To identify, among 11 crystals of the Cu3Au type, a crystal with a phonon-limited resistivity at 300 K of 2.10 μΩ cm to within 0.40 μΩ cm, PBEsol calculations in the unnamed plane-wave code are carried out for one candidate after another.

The Drude plasma energy of every candidate is already known from previous calculations. The values are as follows.

```
candidate  Drude plasma energy (eV)
NbIr3                          5.55
NbRh3                          5.69
YIn3                           6.45
AgPt3                          6.57
TaCo3                          4.41
Cu3Pd                          7.00
CuAg3                          8.48
ScAl3                          5.75
LuIn3                          6.65
Ag3Sn                          8.00
TiPd3                          2.63
```

Earlier results for crystals of the Cu3Au type show that those with a higher Drude plasma energy mostly have a lower phonon-limited resistivity at 300 K, and this guides the choice of candidate. We begin with TaCo3, which gives 11.52 μΩ cm. This is too high, so a crystal with a higher Drude plasma energy is taken next: CuAg3, whose Drude plasma energy is 8.48 eV. It gives 2.37 μΩ cm. This is the crystal that was looked for, and no further candidates need be examined.